The aim is to find the share of Se replaced by Te at which the density of states near the Fermi level of HfSeS (P-3m1) equals 0.274 states/eV per atom to within 0.006 states/eV per atom. I use PBE+D3(BJ) calculations carried out with VASP 6.6.1. Only the settings 33.3, 66.7, 83.3 and 100 % could be computed, so the answer has to be chosen from among them.

The initial run at 33.3 % gives a value of 0.159 states/eV per atom. My first result, obtained at one limit of the settings, was below the target. With only one direction left to explore, I ran 83.3 % next and obtained 0.256 states/eV per atom. Drawing a straight line through the two most recent results, I place the target at about 93 %. The calculation at 100 %, the closest setting available, yields 0.274 states/eV per atom. This is close enough to 0.274 states/eV per atom to meet the tolerance, and I stopped there.